The target is a band gap of 6.19 eV for SrF2 (fluorite), within 0.50 eV. The setting to vary is share of F replaced by H. Each run uses r2SCAN in VASP 6.6.1. The settings at which a calculation may be performed are restricted to 0, 37.5, 50, 87.5 and 100 %.

The first result is 1.21 eV. It comes from the run at 100 %. The first value was too low. It came from a setting at the end of the range. Every other setting lies on the same side. We try 87.5 % and get 1.90 eV.

The last two runs give a straight line. That line hits the target at roughly 10 %. So the next run is at 0 %. It yields 7.56 eV. A linear estimate puts the target near 21 %. The nearest setting available is 37.5 %. There the result is 5.13 eV. Here the search stops without success. The results for 0 % and 37.5 % lie on either side of 6.19 eV. No setting sits between these two. Neither result falls within the tolerance. Of the two, 37.5 % is closer, giving 5.13 eV. A linear estimate places the target near 21 %.